The question is at which strain along a shortest lattice vector under uniaxial stress the film height of GeSb2Te4 (single layer) reaches 11.085 Å. A tolerance of 0.007 Å is allowed. Calculations with PBE in VASP answer it. Only the following settings can be computed: 0, +1, +2 and +4 %.

We start at 0 %. The result is 11.160 Å.
An extreme setting was tried first. The value there is too high. Only one direction is left open. Setting +2 % is run next. It yields 11.085 Å.
This is within the tolerance. The search ends.